The task is to pick, from 10 crystals with the Heusler structure, one with a transverse speed of sound of 1.90 km/s, allowing 0.06 km/s either way. The transverse speed of sound of each candidate is calculated with PBEsol in the unnamed plane-wave code, one at a time. The following table gives, for each candidate, the volume per atom found in earlier calculations.

| candidate | volume per atom (Å³) |
|---|---|
| ErYCu2 | 19.86 |
| TaAlRu2 | 14.35 |
| Al2NiRu | 12.44 |
| LuYCu2 | 19.33 |
| V2FeW | 12.77 |
| GaFeCo2 | 11.19 |
| VFeRu2 | 12.89 |
| Ti2RuMo | 14.65 |
| TmInAg2 | 20.47 |
| ZrNbMo2 | 17.04 |

A useful guide here comes from earlier results for crystals with the Heusler structure. In these, a larger volume per atom is mostly found together with a lower transverse speed of sound, and we chose candidates accordingly.

1. First we calculate Ti2RuMo, which gives 2.97 km/s.
2. Since we are above the target, we look for a larger volume per atom. For LuYCu2 it is 19.33 Å³, and the result is 2.21 km/s.
3. That is too high. The next candidate should have a larger volume per atom, so we choose TmInAg2, with 20.47 Å³, and obtain 1.42 km/s.
4. The last two results define a straight line, which meets the target at a volume per atom of about 19.78 Å³. Of the remaining candidates, ErYCu2 with 19.86 Å³ is nearest to this, and it gives 2.15 km/s.

In all, four runs were made. Read together with the rule behind the search, their results put the volume per atom of the wanted crystal between 19.86 Å³ and 20.47 Å³. No remaining candidate has a volume per atom in that range, so the search ends without a result. The closest was ErYCu2, at 2.15 km/s.